This brief records a search among 14 crystals that contain gallium for a maximum zone-centre phonon frequency without LO shift of 192 cm⁻¹ (tolerance 20 cm⁻¹). Each candidate is calculated in turn with the chgnet package at the CHGNet 0.3.0 level.

For all candidates, the mean atomic mass is available in advance, as follows.

| candidate | structure | mean atomic mass (u) |
|---|---|---|
| MgGaInO4 | R3m | 39 |
| Ga2AsP | R3m | 61 |
| GaAlN2 | R3m | 31 |
| Ga3SbAs2 | I-4m2 | 80 |
| GaInSb2 | P-4m2 | 107 |
| GaInCdO4 | R3m | 52 |
| NbGaSe2O2 | Cmmm | 59 |
| ScAl2GaO6 | R3 | 26 |
| Ga2S3 | R-3c | 47 |
| ScZnGaO4 | R3m | 35 |
| Ga2MoO6 | P4_2/mnm | 37 |
| GaInP2 | R3m | 62 |
| Ga2Au | antifluorite | 112 |
| Ga2InN3 | I-4m2 | 49 |

Earlier results for crystals that contain gallium show that those with a higher mean atomic mass mostly have a lower maximum zone-centre phonon frequency without LO shift. This relation guides the choice of the next candidate. Calculation begins with GaInSb2, which gives 136 cm⁻¹. Being too low, the last result points to a lower mean atomic mass. Ga3SbAs2, with 80 u, is calculated next and gives 150 cm⁻¹. The result is too low, so a crystal with a lower mean atomic mass is taken next: GaInP2, with a mean atomic mass of 62 u. It gives 261 cm⁻¹. The search ends without a match. Based on the results so far and the rule guiding the search, the wanted crystal should have a mean atomic mass between 62 u and 80 u, yet none of the untried candidates falls in that range. The closest result was that of Ga3SbAs2, at 150 cm⁻¹.